## Looking through crystals that contain germanium for a target value of density

Using UPET with PET-OMat-S, candidates among 12 crystals that contain germanium are calculated one by one until one has a density of 3.17 g/cm³, within 0.40 g/cm³.

Already available for all candidates is the mean atomic mass:

| candidate | structure | mean atomic mass (u) |
|---|---|---|
| Si2Ge2SnC | Cm | 55.36 |
| MgCo6Ge6 | P6/mmm | 62.59 |
| HfSi2Ge3 | P3m1 | 75.42 |
| Zr2Si3Ge | C2/m | 56.56 |
| SiGeO4 | P-42_1m | 27.45 |
| ZnGeAsP | I2_12_12_1 | 60.98 |
| Mg4SiGeSn2N8 | P1 | 34.21 |
| Mg2SiGeP4 | I-4 | 34.15 |
| CoIr3Si2Ge2 | P4mm | 104.63 |
| Si12GeSn | R3m | 37.74 |
| Si3GeSn | R3m | 55.12 |
| Co2Pt2SiGe | P3m1 | 101.46 |

Among crystals that contain germanium, a higher mean atomic mass mostly goes with a higher density, according to earlier results. The choice follows this.

Starting with Si3GeSn, the density comes out at 3.83 g/cm³. To bring the value down, Si12GeSn is chosen (mean atomic mass 37.74 u, lower). Result: 2.91 g/cm³. This crystal fits the target, and the search ends after two runs.